**Finding the biaxial strain in the (0001) plane that gives Mn3Al3IrSn (P-6m2) a chosen mean nearest-neighbour distance**

This section searches for the biaxial strain in the (0001) plane that gives Mn3Al3IrSn (P-6m2) a mean nearest-neighbour distance of 2.58 Å, within 0.01 Å, using MACE-MPA-0 in MACE. Runs are limited to -2.4, -1.6, -0.8 and 0 %, and no other setting can be chosen.

The search begins with a run at −2.4 %, which gives 2.56 Å. So far the result is too low, and stretching a crystal usually moves its atoms apart. The search therefore moves to −1.6 %, on the side that corrects this, and obtains 2.58 Å. That is close enough to 2.58 Å to fall within the tolerance, and the search stops after two runs.